# Pressure as a control on the minimum direct gap of Li2O (antifluorite)

Our target is a minimum direct gap of 5.529 eV for Li2O (antifluorite), within 0.040 eV. We vary the pressure and calculate each setting with PBE in CP2K 2026.2. Here the calculation accepts only a few settings, namely 0, 2.5, 5 and 10 GPa.

At 0 GPa, our first run yields 5.050 eV.

Our first choice is the setting at one end of the range, and the result is too low. Only one side is left to search. We continue with 2.5 GPa, which gives 5.284 eV.

A linear estimate from the last two runs points to about 5.1 GPa. We run at 5 GPa, the closest setting we have, and get 5.502 eV.

This result meets the target within the tolerance, and the search ends.